**Mean nearest-neighbour distance of BeTe (zinc blende) as a function of pressure**

BeTe (zinc blende): the pressure that gives a mean nearest-neighbour distance of 2.372 Å within 0.002 Å is sought. Each run uses GFN1-xTB in tblite 0.8.0. The grid of settings is fixed at 0, 2, 4 and 6 GPa, so every run has to use one of these.

At 0 GPa the result is 2.405 Å.
Current result: too high. Because pressure usually brings the atoms closer together, 2 GPa is the setting to try next. The run gives 2.388 Å.
Straight-line estimate: 3.9 GPa. Next run at 4 GPa, the nearest available, returns 2.372 Å.
This is within tolerance of the target, so the search ends.